Using PET-OMat-S in UPET, I searched for the share of Pd replaced by Cu at which the calculated density of Pd (fcc) equals 11.0 g/cm³ to within 0.1 g/cm³. Calculations can be carried out only at the following settings: 0, 25, 50, 75 and 100 %.

My first run used 100 % and gave a value of 9.0 g/cm³. My first run, at an end of the range of settings, fell short of the target. With every remaining setting on one side of it, I continued with 50 % and obtained 10.4 g/cm³. A straight line through the last two runs reaches the target at about 29 %. The nearest available setting is 25 %, which gave 11.0 g/cm³. The result agrees with the target within the tolerance, and the search was complete after three runs.

The runs discussed so far are summarised below, in the order in which I made them.

```
share replaced (%)  density (g/cm³)
100                             9.0
50                             10.4
25                             11.0
```